### Searching crystals that contain selenium for a target Sommerfeld coefficient

The aim is to find, among 14 crystals that contain selenium, one whose Sommerfeld coefficient comes to 1.70 mJ/(K²·mol of atoms), within 0.20 mJ/(K²·mol of atoms). I ran PBEsol+DMFT in w2dynamics for one candidate at a time. Before these calculations, the crystal structures were relaxed with r2SCAN+rVV10. DMFT describes the paramagnet at 600 K. Here are the candidates with their quasiparticle mass enhancement, as found in earlier calculations:

```
candidate           mass enhancement
NiSe2 (Pbca)                   1.433
MoSe2 (CdI2 type)              1.119
Mo2Te2SeS (P3m1)               1.077
NiSe2 (P6_3/mmc)               1.208
NiSe2 (Pa-3)                   1.426
TiMoSe2S2 (P3m1)               1.093
RuSe4 (C2/m)                   1.064
VMnSn2Se8 (P-1)                2.031
ZrVSe4 (P2/m)                  1.939
VSnSe4 (C2/m)                  1.734
VSe2 (P6_3/mmc)                1.637
Pt2MoTe3Se3 (P3m1)             1.767
Nb2Te2SeS (P3m1)               1.162
Ti2TeSe2S (P3m1)               1.134
```

I chose candidates using a trend from earlier results for crystals that contain selenium. Within this group, a larger quasiparticle mass enhancement is mostly accompanied by a larger Sommerfeld coefficient.

The search began with ZrVSe4, which gave a Sommerfeld coefficient of 4.59 mJ/(K²·mol of atoms).

Too high. I picked NiSe2 (Pa-3) next, with a smaller quasiparticle mass enhancement of 1.426, and obtained 2.41 mJ/(K²·mol of atoms).

A straight line through the last two results puts the target at a quasiparticle mass enhancement of about 1.259. Of the candidates left, NiSe2 (P6_3/mmc) comes nearest with 1.208, and it gave 1.62 mJ/(K²·mol of atoms).

With this result within the tolerance, the search is over after three runs, and this is the crystal I was after.